The task is to find, among 10 sheets that contain chlorine, a crystal with an ionisation energy of 9.73 eV, to within 0.10 eV. Each candidate is calculated separately with PBE0@PBE in GPAW. A different method, PBEsol, was used to relax the structures first.

We start from values found in earlier calculations. The following table gives the band gap for each candidate.

| candidate | band gap (eV) |
|---|---|
| LiClO4 | 8.8 |
| MgCl2 | 8.2 |
| CdCl2 | 6.2 |
| HgCl2 | 4.6 |
| InCl3 | 6.2 |
| BiCl3 | 5.1 |
| PbCl2 | 4.7 |
| NbSeSCl2 | 3.0 |
| YCl3 | 7.5 |
| CaHCl | 5.9 |

We can make use of earlier results for sheets that contain chlorine. In those, the band gap and the ionisation energy mostly rise together, so a larger band gap points to a higher ionisation energy.

1. First in line is NbSeSCl2. The calculated ionisation energy is 5.93 eV.
2. Too low. To bring the value up, we move to a larger band gap. The next candidate is MgCl2 with 8.2 eV, and it gives 9.60 eV.
3. From the last two points, a straight line gives a band gap of about 8.4 eV for the target. We pick LiClO4, whose band gap of 8.8 eV is nearest, and obtain 9.70 eV.

The result lies within the tolerance, so we have found the crystal we wanted after three runs.